We look among 10 crystals that contain scandium for one with a density of 3.34 g/cm³, to within 0.30 g/cm³. Each candidate is calculated separately with PBE in VASP. The candidates and their known mean atomic mass are listed below.

```
candidate         structure  mean atomic mass (u)
ScW                 WC type                   114
Sc3ZrF2                P4mm                    44
Li2Sc                P6/mmm                    20
Sc2B3                  P3m1                    24
Sc4Zn                 Im-3m                    49
ScMnS3     cubic perovskite                    39
ScAl              rock salt                    36
Li3ScPb2             P6/mmm                    80
Sc3Te                 Fm-3m                    66
ScTa3                P4/mmm                   147
```

For crystals that contain scandium, previous results indicate that the density mostly rises with the mean atomic mass: a higher mean atomic mass tends to mean a higher density. The choice of candidate follows this trend.

The calculation for Sc3Te, our first candidate, returns 4.78 g/cm³.

To bring the value down toward the target, we try a lower mean atomic mass. Sc4Zn, at 49 u, gives 3.18 g/cm³.

This crystal falls within the tolerance of the target, so the search ends with it.